This search looked for a crystal among 15 crystals that contain carbon whose Young's modulus was 228 GPa to within 20 GPa. Each candidate was calculated separately with PBEsol in the unnamed plane-wave code.

For each candidate, formation energy was available from earlier calculations and is shown here.

```
candidate          formation energy (eV/atom)
Zr4CN3 (Pm-3m)                          -1.71
Si11C (P3m1)                             0.16
Ta2WCN2 (P-6m2)                         -0.76
Nb2SbC (P6_3/mmc)                       -0.50
SiCN2 (Pmn2_1)                          -0.11
HfTi3C4 (P4/mmm)                        -0.90
Hf2TaC3 (P-3m1)                         -0.93
ThYNi4B4C2 (Cmmm)                       -0.54
TiTaC2 (P4/mmm)                         -0.87
Nb2PbC (P6_3/mmc)                       -0.37
Ta3PC2 (R32)                            -0.28
TaNbRuC (P-6m2)                         -0.41
TaC (zinc blende)                       -0.07
In2Co6CN (Fm-3m)                        -0.09
GeSn2C (P-4m2)                           0.63
```

For crystals that contain carbon, earlier results indicated that Young's modulus mostly fell as formation energy rose, with a higher formation energy giving a lower Young's modulus. Candidates were chosen accordingly.

1. The search began with Hf2TaC3, whose Young's modulus came out as 511 GPa.
2. The result was above the target, so the next candidate had a higher formation energy. This was Si11C (0.16 eV/atom), which gave 147 GPa.
3. To bring the value up toward the target, SiCN2 was taken next for its lower formation energy of -0.11 eV/atom. The result was 342 GPa.
4. The last two results, joined by a straight line, suggested a formation energy of about 0.05 eV/atom. The next run was therefore for TaC, at -0.07 eV/atom, and gave 225 GPa.

TaC reached the target of 228 GPa with a result of 225 GPa.